We look for a crystal among 11 crystals of space group Pmmm with a density of 15.7 g/cm³. A result within 0.3 g/cm³ counts. Each candidate is calculated on its own with TPSS in VASP 6.6.1. The following table lists the mean atomic mass of the candidates, which is already known.

| candidate | mean atomic mass (u) |
|---|---|
| Ti3TaSi4 | 54.61 |
| CoNiIrMo | 101.45 |
| Ti3VSi4 | 38.36 |
| NbCoNiIr | 100.69 |
| TiCoNiIr | 89.43 |
| TiAl2Mo | 49.45 |
| Ti3NbSi4 | 43.61 |
| TaCoNiIr | 122.70 |
| ZrHfTi6O16 | 33.87 |
| MnCoNiPt | 91.91 |
| MnNiPdPt | 103.78 |

I used a trend from earlier results for crystals of space group Pmmm. In these, a higher mean atomic mass mostly comes with a higher density.

The search begins with ZrHfTi6O16. Its density is 5.0 g/cm³. This is too low. So we pick a crystal with a higher mean atomic mass: TaCoNiIr, with 122.70 u. It gives 15.6 g/cm³. This is within the tolerance. So this crystal is the one, found after two runs.